Target maximum zone-centre phonon frequency without LO shift: a search over crystals of three elements

Among 8 crystals of three elements, which reaches a maximum zone-centre phonon frequency without LO shift of 440.4 cm⁻¹ to within 20.0 cm⁻¹? Calculations with UPET at the PET-MAD-S 1.6 level, one crystal at a time, decide it.

The table lists the bulk modulus of each candidate, taken from earlier calculations.

```
candidate  structure  bulk modulus (GPa)
Li2GaAu        F-43m                  65
MgTiB4        P6/mmm                 151
Hf3TiC4       P4/mmm                 220
LaOs4Bi12       Im-3                  82
TaRuGe        P4/nmm                 179
La2Pd2Bi      P4/mbm                  63
Pb4SeS3         Pmmm                  54
Al5GeSn2        P3m1                  56
```

Among crystals of three elements, a higher bulk modulus has mostly gone with a higher maximum zone-centre phonon frequency without LO shift in earlier results. The choice follows this.

First up is MgTiB4: 760.1 cm⁻¹. Too high. Next is La2Pd2Bi, with the lower bulk modulus of 63 GPa, giving 147.4 cm⁻¹. Since the value is too low, we pick LaOs4Bi12 with its higher bulk modulus (82 GPa) and obtain 171.3 cm⁻¹. After three runs, the search stops without a find. Going by the results and the search rule, the bulk modulus should be between 82 GPa and 151 GPa, and none of the remaining candidates has a value in that range. The closest was LaOs4Bi12, with 171.3 cm⁻¹.